The question is at which pressure the lattice parameter a of Sr4ScNbSe8 (C2/m) reaches 15.9820 Å, within 0.0300 Å. We answer it with PBE calculations in VASP 6.6.1. Keep in mind that the calculations are available at 0, 2, 4 and 6 GPa and at no other settings.

A first calculation at 0 GPa returns 16.5031 Å.

The current value is too high, and pressure usually shortens the lattice parameters. This points to 4 GPa as the next setting. The run gives 16.0866 Å.

The last step went the right way but not far enough. Going further, to 6 GPa, gives 15.9705 Å.

This is acceptably close to the target of 15.9820 Å, so the search is complete.